The aim is to find the biaxial strain in the (0001) plane at which CoNiPt2 (P3m1) has a density of 16.467 g/cm³, within 0.050 g/cm³. The runs were made with EAM in LAMMPS. Only the settings -3, -1.5, 0, +1.5 and +3 % are available for runs.

Starting at 0 %, the calculation gives 16.264 g/cm³.

It is known that stretching a crystal usually lowers its density. As the value obtained so far is too low, the search moves to -3 %, and the result there is 16.758 g/cm³.

Following a straight line through the last two runs, the target lies near -1.2 %. The next run uses -1.5 %, the nearest setting, and gives 16.500 g/cm³.

The target, 16.467 g/cm³, is reached within the tolerance, so the search ends.